Finding the strain along [001] under uniaxial stress at which CaSn3 (Cu3Au type) reaches a target volume per atom

Using PBEsol in Quantum ESPRESSO, we search for the strain along [001] under uniaxial stress at which the volume per atom of CaSn3 (Cu3Au type) equals 25.929 Å³ within 0.010 Å³. In this exercise, calculations are limited to 0, +1, +2 and +3 %.

Starting at 0 %, we obtain 25.676 Å³. We move to +2 %, since the value so far is too low and stretching a crystal usually gives it more volume. This run gives 25.847 Å³. From a straight line through the last two points, the target should lie near +3.0 %. The closest setting we can use is +3 %, and there the result is 25.928 Å³. That meets the target of 25.929 Å³ within the tolerance, and the search ends.